# The pressure at which Li2CuAgS2 (P-6m2) reaches the target lattice parameter c

For Li2CuAgS2 (P-6m2), the lattice parameter c is to be brought to 6.60 Å, within 0.04 Å, by varying the pressure. Calculations with PBEsol in VASP supply the values. Runs can be performed at 0, 4, 8 and 12 GPa and at no other settings.

The first run, at 4 GPa, gives 6.15 Å.

So far the result is too low. It is known that pressure usually shortens the lattice parameters. The search therefore moves to 0 GPa, which gives 6.57 Å.

This is within the tolerance, and the search ends.